Share of S replaced by Te required for a target density in GeSnS3 (P2_1/c)

At which share of S replaced by Te does the density of GeSnS3 (P2_1/c) come to 4.70 g/cm³, within 0.09 g/cm³? Calculations with rVV10 in the unnamed plane-wave code answer this. Only the settings 0, 16.7, 50, 75 and 100 % can be used for the calculations.

At 0 %, the first calculation gives 3.79 g/cm³. The starting setting sat at the edge of what is available, and the value it produced is too low. That leaves only settings on one side. Running 16.7 % next gives 4.06 g/cm³. Drawing a straight line through the last two results gives about 56 % for the target. The closest setting that can be run is 50 %. It gives 4.73 g/cm³. At 50 %, the result is 4.73 g/cm³, which meets the target. The search took three runs.